Target: a shear modulus of 80 GPa ± 6 GPa, sought among 10 crystals that contain molybdenum. Each candidate is a separate LDA calculation in VASP.

Previous calculations supply the volume per atom of each candidate, shown in the table that follows.

| candidate | structure | volume per atom (Å³) |
|---|---|---|
| AlNiWMo | F-43m | 13.7 |
| MoTeSe | P-6m2 | 21.6 |
| MoSn2 | P6_222 | 18.8 |
| MoSe2 | P6_3/mmc | 19.5 |
| TiTaW2Mo4 | P4/mmm | 15.3 |
| CrWMo2N4 | P-3m1 | 9.3 |
| NiMo3 | Pm-3n | 13.8 |
| AlOs2Mo | Heusler | 14.0 |
| TiMo2 | CdI2 type | 15.0 |
| WMoSi4 | Cmmm | 13.2 |

Among crystals that contain molybdenum, a larger volume per atom has mostly gone with a lower shear modulus in earlier results. The search used this as a guide. AlOs2Mo is calculated first and gives 124 GPa. With the result too high, the next choice is TiTaW2Mo4, which has a larger volume per atom (15.3 Å³). The calculation gives 114 GPa. Taking the last two results as points on a straight line places the target at a volume per atom near 19.7 Å³. With 19.5 Å³, MoSe2 is the nearest remaining candidate. It gives 41 GPa. As the result falls short of the target, the next candidate has a smaller volume per atom. MoSn2 (18.8 Å³) yields 84 GPa. This crystal is therefore the one sought, and the search ends here.